The biaxial strain in the (110) plane required for the phonon-limited electron mobility at 300 K normal to the strained plane of AlBN2 (P-4m2) to reach 165 cm²/(V s), within a tolerance of 30 cm²/(V s), is located by a series of PBEsol runs in Quantum ESPRESSO. The mobility also draws on other calculations: HSE06 bands from VASP, and GGA electron–phonon couplings from Quantum ESPRESSO. No settings other than -2, -1, 0, +1 and +2 % were available for the calculations.

An initial run at 0 % yields 779 cm²/(V s). This exceeds the target, and with only one run available the direction of change is unknown. A run at −2 % gives 800 cm²/(V s).

The last step went in the wrong direction, so +2 %, on the other side, is tried next, giving 171 cm²/(V s). This result is within the tolerance, so the search was concluded.